Controlling the Poisson's ratio of RbBr (rock salt) with the pressure

The question here is at which pressure the Poisson's ratio of RbBr (rock salt) comes to 0.338, to within 0.005. Calculations with PBEsol in VASP are used to find it. The settings open to us are limited to 0, 1.5, 3 and 4.5 GPa, so only these can be considered.

We start with 0 GPa and obtain 0.287. Since the first run sat at an extreme setting and gave too low a value, only one direction is left to search. The next run used 1.5 GPa. It gave 0.335. This value is close enough to the target, so the search is finished.